**The maximum zone-centre phonon frequency without LO shift of BN (wurtzite) as a function of biaxial strain in the (11-20) plane: locating a target value**

We want to find the biaxial strain in the (11-20) plane at which BN (wurtzite) has a maximum zone-centre phonon frequency without LO shift of 1096.47 cm⁻¹, to within 2.00 cm⁻¹. The calculations are done with PBEsol in Quantum ESPRESSO. In this protocol, the allowed settings are fixed to -1.6, -0.8, 0, +0.8 and +1.6 %. Intermediate settings cannot be run.

We begin with 0 %, which yields 1116.39 cm⁻¹. The result lies above the target. Since one run gives no direction, we probe at -0.8 % and get 1127.91 cm⁻¹. From a linear estimate through the two most recent runs, the target should lie at about +1.38 %. The next run is at +1.6 %, the nearest available setting, and gives 1095.55 cm⁻¹. This is within tolerance. The answer is +1.6 %, where the value is 1095.55 cm⁻¹ (target 1096.47 cm⁻¹, three runs in total).

All of the runs discussed so far are gathered below, in the order in which they were made.

```
strain (%)  max. phonon at Γ, no LO shift (cm⁻¹)
0                                        1116.39
-0.8                                     1127.91
1.6                                      1095.55
```